## The band gap of SiGe3 (P6_3mc) as a function of thickness of a hydrogen-capped film with (10-10) faces

At which thickness of a hydrogen-capped film with (10-10) faces does the band gap of SiGe3 (P6_3mc) reach 1.657 eV, within 0.060 eV? This is answered by calculations with HSE06@PBE in GPAW. Before these calculations, the structures had been relaxed with a different method, PBE. Only the settings 3.5, 7, 10.4 and 13.9 Å can be computed.

The first run, at 13.9 Å, gives 1.223 eV. An extreme setting was used first, and the value it produced is below the target. Because no setting lies further out, the search proceeds inward to 10.4 Å, which gives 1.400 eV. Continuing in the same direction, the next run is at 7 Å, giving 1.663 eV. The target is reached within the tolerance after three runs, and the search ends here.